Goal of this workflow: a volume per atom of 16.85 Å³ (within 0.08 Å³) for BaSnSO2 (P4/mmm), reached by adjusting the pressure. Each run is a PBE calculation in Quantum ESPRESSO 7.5. Only the following settings are available for runs: 0, 2.5, 5 and 10 GPa.

To begin, we calculate at 0 GPa. The result is 18.56 Å³. Running 5 GPa next gives 17.61 Å³. This setting was chosen because the value was too high and pressure lowers the volume per atom.

From the last two runs, a linear estimate lands at about 9.0 GPa. The closest setting we have is 10 GPa. There the value is 16.89 Å³. This meets the target within the tolerance. The search took three runs in total.